## Zn (hcp): the strain along [0001] under uniaxial stress that gives the wanted volume per atom

Calculations with PBEsol in VASP 6.6.1 are used to find the strain along [0001] under uniaxial stress at which Zn (hcp) has a volume per atom of 13.99 Å³, to within 0.02 Å³. No settings other than -2, -1, 0, +1 and +2 % were considered in the runs.

The search is started at 0 %, which gives 14.17 Å³. It is known that stretching a crystal usually gives it more volume. As the current value is too high, -1 % is run next and gives 14.07 Å³. A straight line through the last two runs reaches the target at about -1.8 %. The nearest available setting, -2 %, gives 13.99 Å³. This result lies within the tolerance, so no further runs are made.